# The Debye temperature of crystals of space group P4/mmm and the search for a specified value

The task is to identify which of 13 crystals of space group P4/mmm has a Debye temperature of 530.7 K, within 10.0 K. The Debye temperature is calculated with PBEsol in the unnamed code, one candidate at a time. Values of the mean nearest-neighbour distance from earlier calculations are listed below for all candidates.

```
candidate,mean nearest-neighbour distance (Å)
Ta2CuW,2.73
NaLaZr2O6,2.21
GaRh5P,2.45
KSrNb2O6,2.16
GaPd5P,2.49
ZrHfCN,2.29
Zr3HfN4,2.26
NbIr,2.78
AlRu2Si,2.52
Al4CuRh5,2.54
Al6Co3PtRu2,2.50
Ba2NbFeO6,2.13
Mn2ZnNi,2.52
```

Earlier results for crystals of space group P4/mmm show that those with a larger mean nearest-neighbour distance mostly have a lower Debye temperature. This guides the choice of candidates.

The first calculation, for GaPd5P, gives 367.4 K. As the result falls short of the target, the next candidate should have a smaller mean nearest-neighbour distance. NaLaZr2O6, at 2.21 Å, is chosen and yields 529.4 K. It is thus the crystal that was sought, and the search ends here.